At which biaxial strain in the (001) plane does the volume per atom of Sr2SeSO2 (Cc) come to 21.1 Å³, within 0.1 Å³? I answered this with calculations using PBEsol in VASP. Only 0, +1, +2 and +3 % can be used as settings.

Starting at 0 %, I obtain 20.9 Å³. The value so far is too low. Since stretching a crystal usually gives it more volume, I moved to +2 %, which gave 21.4 Å³.

Drawing a straight line through the two most recent results puts the target at roughly +0.8 %. The nearest setting I can use is +1 %. It gives 21.1 Å³. The value is within the tolerance, so the search was complete after three runs.